The effective electron mass of crystals that contain platinum and a search for a chosen value

I tried to identify which of 10 crystals that contain platinum has an effective electron mass matching 0.911 mₑ within 0.020 mₑ. For this I ran PBE+D3(BJ) calculations in the unnamed code, one candidate at a time.

The following table shows the band gap of the candidates, as known from earlier calculations.

```
candidate        band gap (eV)
ZrPtSe2S2 (Pm)            0.34
ZrHf2PtS8 (P-1)           0.50
PtSnS4 (P3m1)             0.70
ZrPtS4 (C2/m)             0.75
HfPt3S8 (C2/m)            0.77
Ta2PtP3F3 (Cm)            0.48
HfPtS4 (P2/m)             0.67
PtSnS4 (P-3m1)            0.57
ZrPtS4 (P2/c)             0.88
PtSnS4 (C2/m)             0.62
```

I chose the next candidate based on earlier results for crystals that contain platinum, where a larger band gap usually comes with a larger effective electron mass. My first calculation was for ZrPtS4 (P2/c), with a result of 1.129 mₑ. The value was too high. I therefore picked ZrPtS4 (C2/m), with a smaller band gap of 0.75 eV, and got 0.936 mₑ. I drew a straight line through my last two results, which reaches the target at a band gap of roughly 0.73 eV. I therefore chose PtSnS4 (P3m1), whose band gap is 0.70 eV, and got 0.547 mₑ. In the end, the search gave no crystal in the range I needed. My results and the search rule placed the wanted band gap between 0.70 eV and 0.75 eV, and none of the candidates still open to me has a value there. The nearest result I obtained belongs to ZrPtS4 (C2/m), with 0.936 mₑ.